Among 8 crystals that contain aluminium, we look for one with an effective electron mass of 0.50 mₑ, within 0.03 mₑ. We calculate candidates one by one with vdW-DF-cx in VASP. All structures here are relaxed beforehand with r2SCAN. We already know the band gap of each candidate from previous calculations. The values are as follows.

| candidate | band gap (eV) |
|---|---|
| LaYAl2O6 (R32) | 4.5 |
| AlCd2AgSe4 (I-42m) | 0.7 |
| Zn2AlAgTe4 (I-42m) | 1.0 |
| Sc3Al2InN6 (Cm) | 1.1 |
| CaAl2SnO6 (R32) | 1.2 |
| LaYAl2O6 (Imm2) | 4.1 |
| Ca2AlAgTe4 (I-42m) | 1.6 |
| AlGa5As6 (Cm) | 0.6 |

The choice follows a trend seen in earlier results for crystals that contain aluminium. Those with a larger band gap mostly have a larger effective electron mass.

We start with LaYAl2O6 (R32), whose effective electron mass comes out at 1.21 mₑ. Too high. A smaller band gap should help, so we try Ca2AlAgTe4 (1.6 eV) and get 0.20 mₑ. The value is too low. Next comes LaYAl2O6 (Imm2), whose band gap of 4.1 eV is larger, and it gives 0.78 mₑ. The three runs do not produce a match. We expect the wanted crystal to have a band gap between 1.6 eV and 4.1 eV, based on the results so far and the guiding rule, yet no untried candidate falls between these values. The closest result remains 0.78 mₑ, for LaYAl2O6 (Imm2).